**Candidate search for a given minimum direct gap among crystals of space group P4mm that contain oxygen**

Target: a minimum direct gap of 4.41 eV, within 0.08 eV, among 12 crystals of space group P4mm that contain oxygen. Candidates are calculated one at a time with r2SCAN in VASP 6.6.1.

Previously calculated formation energies of the candidates are as follows.

| candidate | formation energy (eV/atom) |
|---|---|
| NbInAg2O5 | −1.4530 |
| Ba2ZrTiO6 | −3.5148 |
| MgZrO3 | −3.0744 |
| CaZrPb2O6 | −2.2706 |
| LaYCu2Te2O2 | −2.0767 |
| ZrTiGe2O6 | −2.3839 |
| CaNbNO2 | −2.5379 |
| SrTiPb2O6 | −2.2374 |
| Ba3HfTi2O9 | −3.5410 |
| Ti2SiPbO6 | −2.4861 |
| Ti2SnPbO6 | −2.5444 |
| CaZrO3 | −3.5120 |

Guide for the choice: in earlier results on crystals of space group P4mm that contain oxygen, those with a higher formation energy mostly had a smaller minimum direct gap. ZrTiGe2O6 is calculated first: 2.82 eV. The value is too low. CaZrO3, with a lower formation energy of −3.5120 eV/atom, comes next and gives 4.41 eV. This crystal matches the target of 4.41 eV. The search ends after two runs.